### Matching a wanted electron affinity within films with (0001) faces that contain oxygen

We search 12 films with (0001) faces that contain oxygen for an electron affinity of 4.804 eV, within 0.200 eV, calculating one candidate at a time with r2SCAN in VASP. A relaxation with PBE preceded these calculations and fixed the structures. The candidates and their band gaps, as found in earlier calculations, are these:

| candidate | crystal structure | film | band gap (eV) |
|---|---|---|---|
| MgSiO3(0001) | R-3 | 9.2 Å | 4.73 |
| In2O3(0001) | R-3c | 9.8 Å | 1.80 |
| Y2O3(0001) | R-3c | 5.1 Å | 2.63 |
| MgO(0001) | P6_3/mmc | 6.3 Å | 3.89 |
| Si2SeO3(0001) | – | 7 Å, Se at the surface | 2.79 |
| Al2O3(0001) | R-3c | 6.6 Å | 5.71 |
| Rh2O3(0001) | R-3c | 7.0 Å | 0.53 |
| Si2SO3(0001) | – | 7 Å, S at the surface | 3.30 |
| AlGaO3(0001) | R-3 | 17.9 Å | 4.22 |
| Lu2O3(0001) | P-3m1 | 11.5 Å | 4.52 |
| GeO2(0001) | P3_221 | 5.8 Å | 2.51 |
| SiO2(0001) | P3_121 | 5.5 Å | 3.93 |

Previous work on films with (0001) faces that contain oxygen shows that their band gaps and electron affinities mostly move in opposite directions, which guides the selection.

The first candidate is MgSiO3(0001), with an electron affinity of 0.678 eV. Too low. The next candidate should have a smaller band gap, so we take In2O3(0001) (1.80 eV). Its result is 4.899 eV. With a value this close to the target of 4.804 eV, this crystal is the answer, found after two runs.